Finding a target density among crystals of space group R3m

The goal is a density of 3.3 g/cm³, with a tolerance of 0.3 g/cm³. We go through 12 crystals of space group R3m one at a time and calculate the density with LDA in SIESTA 5.4.2.

We already know the mean atomic mass of each candidate. The values follow.

| candidate | mean atomic mass (u) |
|---|---|
| AlInP2 | 51 |
| Hf2Ti2NbN5 | 62 |
| SnPbP2 | 97 |
| Si9Ge5 | 44 |
| Ti4NbC2N3 | 35 |
| Ta2Co9Mo | 82 |
| MgGeSeC | 47 |
| AgBiNCl | 92 |
| Cd2SeS | 84 |
| PbZrO3 | 69 |
| MgSnSeC | 58 |
| MgSiSeC | 36 |

The search draws on earlier results for crystals of space group R3m, which show that a higher mean atomic mass mostly comes with a higher density.

1. First, we calculate AgBiNCl and obtain 8.2 g/cm³.
2. This is too high, so the next candidate has a lower mean atomic mass: MgSnSeC, at 58 u. It gives 4.5 g/cm³.
3. From a straight line through the two latest points, the target lies at a mean atomic mass of about 47 u. Among the rest, MgGeSeC with 47 u is closest. It returns 4.1 g/cm³.
4. The result lies above the target. We move to a lower mean atomic mass and take Si9Ge5 (44 u), which yields 3.5 g/cm³.

This meets the target of 3.3 g/cm³, and the search stops after four runs.